Problem: find a crystal among 9 crystals of space group Pc with a band gap of 5.2 eV, within 0.1 eV. Method: calculate the band gap with HSE06 in VASP, candidate by candidate. The crystal structures were relaxed beforehand with PBE.

Each candidate's mean atomic mass is already available, as the table shows.

<table>
<tr><th>candidate</th><th>mean atomic mass (u)</th></tr>
<tr><td>CsRbI8</td><td>123.36</td></tr>
<tr><td>CsRbCl8</td><td>50.20</td></tr>
<tr><td>HfTiO4</td><td>48.39</td></tr>
<tr><td>Zn3Cd3Te2Se2S2</td><td>84.22</td></tr>
<tr><td>ZrTiS4</td><td>44.56</td></tr>
<tr><td>AlGaSbAs</td><td>73.35</td></tr>
<tr><td>CsRbBr8</td><td>85.76</td></tr>
<tr><td>MgZnSi2N4</td><td>25.24</td></tr>
<tr><td>ZrGeO4</td><td>37.98</td></tr>
</table>

Among crystals of space group Pc, a higher mean atomic mass mostly goes with a smaller band gap, according to earlier results. We use this to choose the next candidate.

The first candidate is CsRbBr8, with a band gap of 3.2 eV.

The result is below the target. We therefore turn to a crystal with a lower mean atomic mass, namely HfTiO4 (48.39 u), and obtain 4.4 eV.

Too low. A lower mean atomic mass should help, so the next candidate is ZrGeO4, with a mean atomic mass of 37.98 u. It gives 5.2 eV.

Since this result lies within the tolerance, this crystal is the one sought.